At what pressure does the mean nearest-neighbour distance of ZrZn2AuPd4 (R-3m) reach 2.6503 Å, within 0.0020 Å? To be settled by r2SCAN calculations in the unnamed code. Calculations are limited to the settings 0, 2.5, 5 and 10 GPa.

Starting at 0 GPa gives 2.6934 Å. 5 GPa next, because the value is too high and pressure usually brings the atoms closer together. Result: 2.6706 Å. Drawing a straight line through the last two points puts the target near 9.5 GPa. The closest setting on offer is 10 GPa. Result: 2.6501 Å. This is close enough to 2.6503 Å, so the search ends here, after three runs.

The runs, tabulated in the order they were performed:

| pressure (GPa) | mean nearest-neighbour distance (Å) |
|---|---|
| 0 | 2.6934 |
| 5 | 2.6706 |
| 10 | 2.6501 |